## Strain along [010] under uniaxial stress as a means of setting the mean nearest-neighbour distance of Al3SbAs2 (Imm2)

The question addressed here is what strain along [010] under uniaxial stress gives Al3SbAs2 (Imm2) a mean nearest-neighbour distance of 2.503 Å, within 0.001 Å. It is answered by a sequence of PBEsol calculations in VASP 6.6.1. Calculations are available only at the following settings: -1, 0, +1 and +2 %.

At 0 %, the initial calculation yields 2.492 Å. So far the result is too low. It is known that stretching a crystal usually moves its atoms apart. The search therefore moves to +2 %, which yields 2.503 Å. This value meets the target of 2.503 Å within the tolerance, which concludes the search.